**Choice of share of C replaced by N for a target lattice parameter a of TiC (rock salt)**

The lattice parameter a of TiC (rock salt) should reach 4.2055 Å, within 0.0040 Å. The share of C replaced by N needed for this is found by PBEsol calculations in VASP 6.6.1. Only the settings 0, 25, 50, 75 and 100 % are accessible to the calculations.

At 50 %, the first run yields 4.2480 Å.

Since the value is too high and one point gives no direction, 0 % is tried next, giving 4.2946 Å.

The last two runs, joined by a straight line, point to about 96 %. The nearest setting, 100 %, gives 4.2065 Å.

With the target of 4.2055 Å met within tolerance, no further run is needed. The search took three runs.